The lattice parameter b of Zr7HfN8 (C2/m) as a function of share of N replaced by C

The goal is a lattice parameter b of 6.632 Å for Zr7HfN8 (C2/m), within 0.008 Å. We vary the share of N replaced by C and calculate with r2SCAN in VASP. Calculations are available only at 0, 37.5, 62.5, 75 and 100 %.

Run one uses 100 % and gives 6.652 Å.

The search began at an end of the available settings. That result exceeds the target. The next candidate is 75 %, on the only side left. It yields 6.610 Å.

Between the neighbouring settings 75 % and 100 %, the result passes through the target of 6.632 Å. Neither setting is within the tolerance. The nearest result is 6.652 Å at 100 %. By linear interpolation, the target would be reached at about 88 %.